# Search for the strain along [010] under uniaxial stress at which TiWBi2O8 (C2) reaches a given density

The search looks for the strain along [010] under uniaxial stress that brings the density of TiWBi2O8 (C2) to 8.03 g/cm³ within 0.01 g/cm³, using PBE calculations in VASP. Only the settings -1.2, 0, +1.2 and +2.4 % are available for runs.

At 0 %, the first calculation gives 8.09 g/cm³. So far the value is too high. Given that stretching a crystal usually lowers its density, +2.4 % is run next and produces 7.96 g/cm³. Drawing a straight line through the last two runs puts the target at about +1.1 %. The run at +1.2 %, nearest to it, gives 8.03 g/cm³. The run at +1.2 % gives 8.03 g/cm³, which meets the target of 8.03 g/cm³. The search took three runs.

Each run from this workflow appears below, in the sequence in which it was made.

| strain (%) | density (g/cm³) |
|---|---|
| 0 | 8.09 |
| 2.4 | 7.96 |
| 1.2 | 8.03 |